Which biaxial strain in the (001) plane brings the in-plane stress of C (diamond) to -24.3 GPa? We accept results within 2.0 GPa. Each run is done with VASP at the PBEsol level. Only the settings -2, -1, +1 and +2 % are available for runs.

Run 1 is at +1 % and gives 11.3 GPa. The search stands at a value that is too high. It is known that more stretching needs more tensile stress. Following that, the next setting is -1 %. It gives -12.2 GPa. Drawing a straight line through the last two results gives about -2.0 %. The next run is at -2 %, the nearest option. The result is -25.3 GPa. That is close enough to -24.3 GPa. We stop after three runs.